### Setting the volume per atom of ZrHfGe2O8 (I-4) by varying the biaxial strain in the (001) plane

We determine the biaxial strain in the (001) plane at which ZrHfGe2O8 (I-4) has a volume per atom of 10.38 Å³. The tolerance is 0.02 Å³. Calculations use PBEsol as implemented in GPAW. Calculations are available only at -3, -2, -1 and 0 %.

The initial setting is -1 %. It yields 10.26 Å³. The result to date is too low. The next step follows from the fact that stretching a crystal usually gives it more volume. Setting 0 % gives 10.38 Å³. With this result inside the tolerance, the search stops.